At which pressure does the density of TiTe2 (CdI2 type) reach 6.89 g/cm³, within 0.04 g/cm³? This is answered here by calculations with PBE+D3(BJ) in the unnamed plane-wave code. For reference, the available settings are -2, -1, 0, 0.3, 0.7, 1.5, 3, 5, 7, 7.5, 10, 15, 30, 50, 75 and 100 GPa, and no others.

The search starts at 0 GPa, with a result of 6.66 g/cm³. The value so far is too low. Since pressure raises the density, the next run moves to 10 GPa, which gives 7.75 g/cm³. The last two points define a straight line that meets the target at about 2.11 GPa. At 1.5 GPa, the closest available setting, the value is 6.88 g/cm³. This lies within the tolerance, so the search ends after three runs.